We have 12 crystals that contain hafnium. We want one with a maximum zone-centre phonon frequency without LO shift of 513.21 cm⁻¹, give or take 20.00 cm⁻¹. Each candidate is calculated separately with PET-MAD-S 1.6 in UPET 0.3.1.

Here are the candidates with their mean atomic mass. These values are known in advance.

| candidate | mean atomic mass (u) |
|---|---|
| Hf3W3Sb2 (R32) | 166 |
| HfCr2 (cubic Laves) | 94 |
| HfMoO5 (C2) | 51 |
| ZrHf5N6 (P2/m) | 89 |
| HfSiC2 (Pm) | 58 |
| ZrHfTa2Si4 (Pmmm) | 93 |
| HfTiMo2S8 (C2/m) | 56 |
| MgHfSi (P6_3/mmc) | 77 |
| ZrHfTi2N4 (Pmm2) | 53 |
| HfSi2Ge2C (P3m1) | 65 |
| Hf2Ta3C5 (I4/mmm) | 96 |
| Hf4TiC5 (C2/m) | 82 |

Here is a useful pattern from earlier results. Among crystals that contain hafnium, the maximum zone-centre phonon frequency without LO shift is mostly lower when the mean atomic mass is higher. This guides the search. We start with ZrHfTi2N4. The calculation gives 681.95 cm⁻¹. The target is lower than this. We move to a crystal with a higher mean atomic mass. That is Hf4TiC5, at 82 u. The result is 659.47 cm⁻¹. The result is above what we want. We turn to HfCr2, which has a higher mean atomic mass of 94 u. Its calculation gives 309.98 cm⁻¹. By a straight line through the last two points, the target lies near 87 u in mean atomic mass. ZrHf5N6 (89 u) is nearest and gives 515.42 cm⁻¹. This crystal is the one we wanted. The search ends after four runs.